Which of 12 crystals that contain yttrium has a band gap of 6.43 eV, within 0.20 eV? To answer this, the band gap of one candidate after another is calculated with LAK in VASP 6.6.1. Structural relaxation was carried out in advance with PBEsol, and the values were calculated for those structures.

The mean atomic mass of each candidate is known beforehand and appears in the table below.

```
candidate,structure,mean atomic mass (u)
LiY2MgNi,Cmmm,54
YTaO4,P-4m2,56
Y2ScAlN4,C2/m,38
Y2Sc2AlGaN6,C2,37
YAlO3,Pnma,33
Y2PtSnO6,R-3,59
Y2ScTl9,P-3m1,172
YScTa2O8,P1,52
YRe2SiC,Cmcm,100
Y2SnPbO6,R-3,60
YPt4B,P6/mmm,147
Y2HfTiO7,Cm,47
```

Among crystals that contain yttrium, a higher mean atomic mass has mostly gone together with a smaller band gap in earlier results, and the search uses this as a guide. For YScTa2O8, the first candidate, the result is 3.96 eV. As the result falls short of the target, we turn to a crystal with a lower mean atomic mass, namely YAlO3 (33 u), which yields 6.52 eV. This crystal is therefore the one that was looked for, and the search ends here.